We want to know at which biaxial strain in the (100) plane the density of Hf3TiO8 (P2/m) comes to 8.359 g/cm³, allowing a deviation of 0.006 g/cm³. Calculations with SCAN in VASP give the answer. Calculations are available at -0.5, 0, +0.5 and +1 % and at no other settings.

As a starting point, we take +1 %. The result is 8.284 g/cm³. At this point the value is too low. It is known that stretching a crystal usually lowers its density, so the search moves to 0 %. The result there is 8.346 g/cm³.

The value moved toward the target, though not far enough. So we continue to -0.5 %, which gives 8.377 g/cm³. Since -0.5 % and 0 % are neighbours and their results bracket 8.359 g/cm³ without either being close enough, no setting satisfies the tolerance. We report 0 % as the closest, with 8.346 g/cm³, and note that linear interpolation gives about -0.21 % for the target.

The table below lists all the runs described above, in the order in which they were carried out.

| strain (%) | density (g/cm³) |
|---|---|
| 1 | 8.284 |
| 0 | 8.346 |
| -0.5 | 8.377 |